# Finding the pressure at which BaCl2 (fluorite) reaches a given lattice thermal conductivity at 300 K

I looked for the pressure at which the lattice thermal conductivity at 300 K of BaCl2 (fluorite) comes to 5.41 W/(m K), within 0.30 W/(m K), using PBEsol in GPAW 26.7.0. We can only run the calculations at 0, 2, 4 and 6 GPa.

Starting at 0 GPa gives 3.27 W/(m K).

With the first run at the limit of the range giving a value that was too low, every remaining setting lies on one side of it. Next in line was 4 GPa, which gave 7.09 W/(m K).

The last two runs give a linear estimate of about 2.2 GPa. The next run is at 2 GPa, the nearest setting, and gives 5.30 W/(m K).

The result is within the tolerance. The search is finished after three runs.

Below is each run mentioned so far, in the sequence in which it was carried out.

\begin{tabular}{lr}
\hline
pressure (GPa) & lattice thermal conductivity at 300 K (W/(m K)) \\
\hline
0 & 3.27 \\
4 & 7.09 \\
2 & 5.30 \\
\hline
\end{tabular}